# Controlling the mean nearest-neighbour distance of ZrGeO4 (I4_1/a) by biaxial strain in the (001) plane

At what biaxial strain in the (001) plane does the mean nearest-neighbour distance of ZrGeO4 (I4_1/a) reach 1.833 Å within 0.001 Å? Runs with PET-MAD-S 1.6 in UPET settle this. Calculations are available only at -1.5, -0.75, 0, +0.75 and +1.5 %, so the answer must be chosen from these settings.

At +1.5 %, the starting point, the result is 1.848 Å.

It is known that stretching a crystal usually moves its atoms apart. The present value is too high, so the search moves to 0 % and obtains 1.833 Å. This meets the target of 1.833 Å within the tolerance, and no further runs are needed.